We have been determining, by calculation with r2SCAN in VASP, which thickness of a film with (001) faces gives RhAsTe (P2_13) a mean nearest-neighbour distance of 2.4955 Å to within 0.0020 Å. Only the settings 6.2, 9.2, 12.3 and 15.4 Å were available for runs, and no values between them have been computed.

A first run at 9.2 Å yielded 2.4765 Å.

That was lower than wanted, but one run could not show which way to go, so we probed at 12.3 Å as well and found 2.4962 Å. This lies within the tolerance, so the search ended here after two runs.